### Adjustment of biaxial strain in the (0001) plane to reach the required density of SiC (wurtzite)

The task was to find the biaxial strain in the (0001) plane at which the density of SiC (wurtzite) reached 3.141 g/cm³, within 0.006 g/cm³. This was determined with PBE calculations in VASP. The available runs covered -1, -0.5, 0, +0.5 and +1 %, and nothing in between or beyond.

A first calculation at -0.5 % returned 3.199 g/cm³.
Because stretching a crystal usually lowers its density, and because the value so far was too high, the search continued with 0 %. This run gave 3.170 g/cm³.
A straight line through the last two runs reached the target at about +0.50 %. The nearest available setting was +0.5 %, which gave 3.142 g/cm³.
The result met the target of 3.141 g/cm³ within the tolerance, so no further runs were made.

A complete log of the runs, in order of execution, follows.

<table>
<tr><th>strain (%)</th><th>density (g/cm³)</th></tr>
<tr><td>-0.5</td><td>3.199</td></tr>
<tr><td>0</td><td>3.170</td></tr>
<tr><td>0.5</td><td>3.142</td></tr>
</table>